The question was at which pressure the volume per atom of ZrN (rock salt) reached 11.64 Å³, within 0.02 Å³. We answered it with PBEsol calculations in GPAW. The available settings were 0, 2, 4, 6 and 8 GPa. No others could be used.

First we tried 0 GPa. That gave 11.73 Å³.

We had a value that was too high. The physics was clear: pressure lowers the volume per atom. So 2 GPa came next. Its result was 11.64 Å³.

That met the tolerance. The search was over after two runs.